Selecting from crystals that contain vanadium by bulk modulus

Among 15 crystals that contain vanadium, one with a bulk modulus of 147.73 GPa, within 5.00 GPa, is sought. Candidates are calculated one at a time with PET-MAD-S 1.6 in UPET. The following values of formation energy for the candidates come from earlier calculations.

| candidate | formation energy (eV/atom) |
|---|---|
| NbV2CN2 (Immm) | -0.982 |
| TiVCN (P4/mmm) | -1.242 |
| VMoGe4 (P2_1/m) | -0.136 |
| ZrHfVN3 (P3m1) | -1.681 |
| La2VMoN4 (P-6m2) | -0.963 |
| V2W2Si5Ge3 (Pm) | -0.190 |
| V2C (CdI2 type) | -0.597 |
| NbVSiC (R3m) | -0.492 |
| TaVGe (P3m1) | 0.072 |
| TiVSi2 (Pmmm) | -0.410 |
| ZrV2 (cubic Laves) | 0.053 |
| TaVN2 (Pmm2) | -1.348 |
| TiVC2 (P4/mmm) | -0.802 |
| VPdPt (Pmmm) | -0.444 |
| TiV3Rh12 (Im-3m) | -0.489 |

The choice rests on earlier results for crystals that contain vanadium, in which a higher formation energy mostly comes with a lower bulk modulus. The first candidate is ZrHfVN3, and its bulk modulus comes out as 232.28 GPa. The result is too high. Next is TiVC2, whose formation energy is higher at -0.802 eV/atom, and it gives 222.45 GPa. Since the value is too high, ZrV2 follows, with its higher formation energy of 0.053 eV/atom. The result is 106.82 GPa. A straight line through the last two results puts the target at a formation energy of about -0.249 eV/atom. Of those left, V2W2Si5Ge3 comes nearest (-0.190 eV/atom), and it gives 177.89 GPa. By a straight line through the last two results, the target lies at a formation energy of roughly -0.087 eV/atom. Next is VMoGe4 (-0.136 eV/atom), with a result of 150.58 GPa. Its result matches the target of 147.73 GPa within the tolerance, and the search stops after five runs.